The lattice parameter a of MoP (WC type) as a function of pressure

We look for the pressure at which the lattice parameter a of MoP (WC type) reaches 3.196 Å, within 0.002 Å, using PBEsol in VASP 6.6.1. Only the settings 0, 2, 4 and 6 GPa are available for runs.

Starting at 0 GPa, the calculation yields 3.208 Å.

The value so far is too high. Since pressure usually shortens the lattice parameters, the next run uses 2 GPa, which gives 3.197 Å.

That is close enough to the target of 3.196 Å, and the search stops here.